Biaxial strain in the (010) plane and the minimum direct gap of Sr2HfTiO6 (Amm2)

The aim was to find the biaxial strain in the (010) plane at which the minimum direct gap of Sr2HfTiO6 (Amm2) reached 2.863 eV, within 0.007 eV. Each run was a PBEsol calculation in GPAW. The settings open to the runs were limited to -2.4, -1.6, -0.8 and 0 %.

The starting point was 0 %, where the value came out as 2.952 eV.
The value from the first run, made at the edge of the available settings, was too high. This left settings on one side only. -0.8 % came next and gave 2.935 eV.
Continuing the same way, the next run was made at -2.4 %, giving 2.807 eV.
From the last two runs, a linear estimate placed the target near -1.70 %. The closest setting that could be used was -1.6 %, where the value was 2.865 eV.
Since this lay within the tolerance, the search was complete.